Which of 10 crystals of space group P2/m that contain niobium reaches a longitudinal speed of sound of 4.2 km/s, within 0.1 km/s? To answer this, I computed the longitudinal speed of sound of one candidate at a time with MACE-MPA-0 in MACE. Earlier calculations provide the mean nearest-neighbour distance for each of the candidates. These values are collected in the table below.

```
candidate   mean nearest-neighbour distance (Å)
NbMoAs4                                  2.5912
ZrNb2Re                                  2.7591
NbMo3                                    2.7513
ZrNb3                                    2.8412
Hf3NbO8                                  2.0861
TiNbV2O8                                 1.9810
TiNb2Re                                  2.6963
ZrTa2NbN4                                2.2171
HfNb3                                    2.8489
SrZrNbPbO6                               2.1908
```

I chose candidates using a trend seen in earlier results for crystals of space group P2/m that contain niobium: those with a larger mean nearest-neighbour distance mostly have a lower longitudinal speed of sound.

1. The first candidate was TiNbV2O8, for which I obtained a longitudinal speed of sound of 7.5 km/s.
2. The value exceeds the target. I therefore chose a candidate with a larger mean nearest-neighbour distance, namely HfNb3 (2.8489 Å), and obtained 4.2 km/s.

With this result inside the tolerance, I identified this crystal as the one sought.